# Screening crystals that contain gallium for a specified mean nearest-neighbour distance

The mean nearest-neighbour distance of 17 crystals that contain gallium is calculated one candidate at a time, with MACE-MPA-0 in MACE, until one reaches 1.9198 Å within 0.0300 Å.

The candidates and their known mean atomic mass are as follows.

```
candidate,mean atomic mass (u)
Ca2GaAgTe4 (I-42m),96.0
Al2GaIn3Sb4As2 (Cm),92.1
GaInSbP (P222_1),84.3
Al3Ga3As4N2 (P3m1),51.5
LaGa6 (P4/nbm),79.6
ScGa5N6 (R3),39.8
Ga4Fe (Im-3m),66.9
GaIn3As3P (Amm2),83.7
Ga4InAs5 (I-4),76.8
Y3Al3Ga2N8 (Pm),37.4
ScAl4Ga3N8 (Cm),29.6
Al2GaN3 (Imm2),27.6
GaCuTeSe (P4/mmm),85.0
GaInSbP (Pmm2),84.3
AlGaIn2Sb4 (R3m),101.7
AlGa5BiAs5 (P3m1),79.9
GaBAsP (R3m),46.6
```

Within crystals that contain gallium, earlier results show mean atomic mass and mean nearest-neighbour distance mostly rising together, a higher mean atomic mass with a larger mean nearest-neighbour distance. This guides the search.

First candidate: LaGa6. Its mean nearest-neighbour distance comes out as 2.6372 Å. The value lies above the target, so Al2GaN3 is chosen for its lower mean atomic mass, 27.6 u. It yields 1.9120 Å. The result is within the tolerance. This crystal is the one sought, found after two runs.